Searching crystals that contain palladium for a target maximum atomic spin moment

Aim of this experiment: find, among 11 crystals that contain palladium, one with a maximum atomic spin moment of 3.00 μB (tolerance 0.10 μB). Method: PBE in VASP 6.6.1, one candidate after the other.

The table below lists the density of states near the Fermi level of each candidate, known from earlier calculations.

| candidate | structure | DOS within 0.2 eV of the Fermi level (states/eV per atom) |
|---|---|---|
| MnFe2CoPd2 | P2/m | 0.845 |
| Mn2CoPd | P4/mmm | 0.461 |
| Mn2Fe2Ni3Pd | Pmmm | 1.072 |
| Co5NiPd | Cm | 1.129 |
| NiAu2Pd2Pt3 | Fmm2 | 1.327 |
| Ni2PdPt | P4/mmm | 1.510 |
| Ni7Pd | Fm-3m | 1.669 |
| Fe3Co2Pd5 | C2/m | 0.893 |
| MnFePd2 | I-4m2 | 0.742 |
| Co3Pd | P-6m2 | 1.030 |
| CoPd | Fd-3m | 1.139 |

Previous results for crystals that contain palladium suggest a rule we can use here: a higher density of states near the Fermi level mostly comes with a smaller maximum atomic spin moment. We pick candidates accordingly.

Run 1: MnFe2CoPd2, which gives 3.57 μB. The value exceeds the target. A candidate with a higher density of states near the Fermi level is Co3Pd (1.030 states/eV per atom), and its result is 1.80 μB. The last two results, on a straight line, point to a density of states near the Fermi level of roughly 0.905 states/eV per atom. Among those left, Fe3Co2Pd5 is closest (0.893 states/eV per atom). Result: 3.01 μB. The search is complete: this is the crystal we were after, found after three runs.